Biaxial strain in the (0001) plane as a means to set the density of Hf5Al2C3 (R-3m)

The aim here is to find the biaxial strain in the (0001) plane that gives Hf5Al2C3 (R-3m) a density of 10.178 g/cm³, within 0.010 g/cm³. All runs use PBE, in VASP. The calculations cover only the settings 0, +0.5, +1 and +1.5 %.

The first run, at 0 %, gives 10.254 g/cm³.
The next run uses +1 % and gives 10.104 g/cm³. This choice follows from the last result, which was too high, and from the fact that stretching a crystal usually lowers its density.
A straight line through the last two points crosses the target at about +0.51 %. The run at +0.5 %, the nearest setting, gives 10.178 g/cm³.
With this, the target is reached. Three runs were needed in total.